**Which of the crystals that contain phosphorus has the wanted volume per atom**

Which of these 14 crystals that contain phosphorus reaches a volume per atom of 24.936 Å³? A miss of up to 0.600 Å³ is allowed. We compute the volume per atom of one candidate after another, using PET-OMat-S in UPET 0.3.1. For each candidate we already have the mean atomic mass:

```
candidate           mean atomic mass (u)
In5As2P2N (R3m)                    79.99
VCrP8 (C2)                         35.07
Ga2InAs2P (I-4m2)                  72.51
Mg6Zn2PN (P4/mmm)                  32.16
In4PN3 (P-43m)                     66.53
VMnP (P4/nmm)                      45.62
Ca2Si2As2PBr3 (Cm)                 55.69
Fe3CoNi2P3 (Amm2)                  48.53
Y3ZnTlAsP3 (R3m)                   78.26
ZrNiP2 (P4/nmm)                    52.97
BaMoP2O8 (P-3m1)                   35.27
AlGaIn2P4 (R3m)                    56.28
GaIn4As4P (R3m)                    85.97
In4CdP4Se (R3m)                    77.46
```

In crystals that contain phosphorus, mean atomic mass and volume per atom mostly move together. Those with a higher mean atomic mass tend to have a larger volume per atom. We choose with this in mind. Fe3CoNi2P3 comes first. Its volume per atom is 11.008 Å³. This is below the target. Next comes GaIn4As4P, whose mean atomic mass is higher: 85.97 u. It gives 27.834 Å³. The last two results, joined by a straight line, point to a mean atomic mass of roughly 79.52 u. Next: In5As2P2N (79.99 u), result 25.503 Å³. This crystal meets the target of 24.936 Å³. The search is complete.